Problem: at which strain along the line at right angles to a shortest lattice vector under uniaxial stress does the minimum direct gap of SnO (single layer) reach 2.70 eV, within 0.01 eV? Calculations with PBEsol in GPAW answer this. Runs can be carried out at 0, +1, +2 and +4 % and at no other setting.

At 0 %, the first run yields 2.74 eV. The first run used a setting at one end of the range, and its value was too high. Only settings on one side remain, so the next run uses +2 %. It gives 2.70 eV. The deviation from the target 2.70 eV is within the tolerance. The search ends here.